The goal is an ionisation energy of 7.304 eV, to within 0.090 eV, among 12 sheets that contain zirconium. Candidates are calculated one after another with optB88-vdW in SIESTA. Previous calculations provide the mean nearest-neighbour distance for each candidate, shown in the table.

```
candidate          form  mean nearest-neighbour distance (Å)
ZrHfP2ICl  single layer                                 2.63
Zr2HfSnO8  single layer                                 2.12
Zr2HfSe6   single layer                                 2.70
ZrSe2      single layer                                 2.71
ZrSnN2Cl2      2 layers                                 2.35
ZrSnS4     single layer                                 2.59
ZrBrN      single layer                                 2.36
ZrHfS4     single layer                                 2.56
ZrMoS4     single layer                                 2.48
ZrHfSe2S2  single layer                                 2.60
ZrHfO4     single layer                                 2.11
ZrSnO4     single layer                                 2.13
```

Among sheets that contain zirconium, a larger mean nearest-neighbour distance has mostly gone with a lower ionisation energy in earlier results, and the search uses this.

1. Zr2HfSnO8 comes first and gives 8.052 eV.
2. Since that is too high, ZrBrN, with a larger mean nearest-neighbour distance of 2.36 Å, is next. Result: 6.547 eV.
3. Too low, so next comes a crystal with a smaller mean nearest-neighbour distance: ZrSnO4, at 2.13 Å. It gives 8.170 eV.
4. The result is above the target. We move to a larger mean nearest-neighbour distance and take ZrSnN2Cl2 (2.35 Å), which gives 7.304 eV.

This is the crystal that was looked for. Total: four runs.